Among 9 crystals of space group P4_2/mnm, we look for one with an elastic constant C33 of 244.2 GPa ± 20.0 GPa. Candidates are calculated one by one with PBEsol in Quantum ESPRESSO.

Earlier calculations give the volume per atom of each candidate:

| candidate | volume per atom (Å³) |
|---|---|
| CdO | 16.958 |
| MgAs2O6 | 9.486 |
| TiO2 | 10.343 |
| BeO | 7.149 |
| MgS | 23.509 |
| MgSe | 27.292 |
| SiO2 | 7.856 |
| SnO2 | 12.241 |
| MgP2O6 | 8.048 |

Earlier results for crystals of space group P4_2/mnm show that those with a larger volume per atom mostly have a lower elastic constant C33. This guides the choice.

First candidate: MgAs2O6, with 457.5 GPa. Too high, so next a crystal with a larger volume per atom: CdO, at 16.958 Å³. It gives 157.1 GPa. The result is below the target. A smaller volume per atom is needed, so SnO2 (12.241 Å³) comes next and gives 405.7 GPa. All three runs are done, and none gives the wanted crystal. By the search rule and the results, its volume per atom should be between 12.241 Å³ and 16.958 Å³, but no untried candidate falls there. The closest result was 157.1 GPa, for CdO.